Which of 9 crystals of space group R3m that contain phosphorus has a Young's modulus of 101.5 GPa, within 2.0 GPa? The Young's modulus is calculated with PET-MAD-S 1.6 in UPET for one candidate at a time.

From earlier calculations, the volumes per atom of the candidates are as follows.

```
candidate      volume per atom (Å³)
Al5B2As5P2                    19.63
Ga5As2P3                      21.22
AlGa4As2P3                    21.30
Al7Sb2As4P                    24.35
Al3GaInP5                     21.46
Al5Sb2P3                      23.88
In5Sb2As2P                    30.34
Ga3In2P5                      22.40
Al4In4Sb3AsP4                 26.64
```

Earlier results for crystals of space group R3m that contain phosphorus show that those with a larger volume per atom mostly have a lower Young's modulus. This relation guides the choice among the candidates.

The calculation for the first candidate, In5Sb2As2P, yields 60.8 GPa.

To raise the value, a crystal with a smaller volume per atom is needed. Al5Sb2P3, with 23.88 Å³, gives 90.2 GPa.

A straight line through the last two results suggests a volume per atom near 21.40 Å³. Al3GaInP5, at 21.46 Å³, is the nearest remaining candidate and yields 109.5 GPa.

A linear estimate from the last two results places the target near a volume per atom of 22.46 Å³. The closest remaining candidate is Ga3In2P5, at 22.40 Å³, which yields 102.9 GPa.

This crystal meets the target, and the search ends after four runs.